Target: a mean nearest-neighbour distance of 2.1196 Å ± 0.0005 Å for LiLaBi2O7 (I-4m2). Runs with PET-MAD-S 1.6 in UPET 0.3.1 vary the shear strain between [100] and [001] until the target is met. Runs are possible only at 0, +1.8, +3.6 and +5.4 %.

The first try uses 0 % and yields 2.1242 Å.

The first run sits at an end of the available range, and its value is too high. This leaves settings on one side only. The next run uses +1.8 % and gives 2.1207 Å.

The result moves closer but still misses the target. A run further on, at +3.6 %, gives 2.1182 Å.

The search ends without a match. The target of 2.1196 Å lies between the results for +1.8 % and +3.6 %, two neighbouring settings, yet both miss by more than the tolerance. +1.8 % comes closest and gives 2.1207 Å. Linear interpolation puts the target at about +2.6 %.

Here are the runs, listed in the order in which they were carried out.

```
strain (%)	mean nearest-neighbour distance (Å)
0	2.1242
1.8	2.1207
3.6	2.1182
```